This search concerns SnPbSe3 (single layer): which share of Se replaced by S gives a lattice parameter b of 6.59 Å, within 0.01 Å? Each run is an LDA calculation in CP2K. We can only run the calculations at 0, 16.7, 66.7, 83.3 and 100 %.

The first run, at 0 %, gives 6.79 Å. The value from the first run, made at the extreme setting, is too high. With only one direction left, we take 16.7 % next. The result is 6.74 Å. The linear estimate from the last two runs puts the target near 67 %. We run at 66.7 %, the closest setting available, and get 6.59 Å. The result matches the target within the tolerance, so we stop here.